Which of 13 crystals that contain beryllium gives a band gap of 10.4 eV? We accept results within 0.1 eV. Calculations use HSE06 in VASP 6.6.1, one candidate at a time. Before these calculations, all structures had been relaxed with r2SCAN.

The mean atomic mass is already known for every candidate. It is listed below.

```
candidate           mean atomic mass (u)
BeSe (zinc blende)                  44.0
BeSe (wurtzite)                     44.0
BeAg2SnS4 (I-42m)                   59.0
ZnBeSe2 (P-4m2)                     58.1
Lu2BeP2S (P-6m2)                    75.5
Be3CdSe4 (P-43m)                    56.9
Zn2BeSe2S (Imm2)                    55.0
Mg3Be2CdTe6 (Cm)                    80.7
BeSe (rock salt)                    44.0
BeF2 (P6_222)                       15.7
BeCdSe2 (P-4m2)                     69.8
ZnBePb2As4 (I-42m)                  98.6
BeCd5Te4Se2 (P3m1)                 103.3
```

Among crystals that contain beryllium, a higher mean atomic mass mostly goes with a smaller band gap. This comes from earlier results. It helps us pick the next candidate.

The first candidate is BeSe (rock salt). Its band gap comes out as 0.6 eV.

Since the value is too low, we look for a lower mean atomic mass. BeF2 has 15.7 u. It gives 10.4 eV.

The result is close enough to the target. So this crystal is the one we wanted.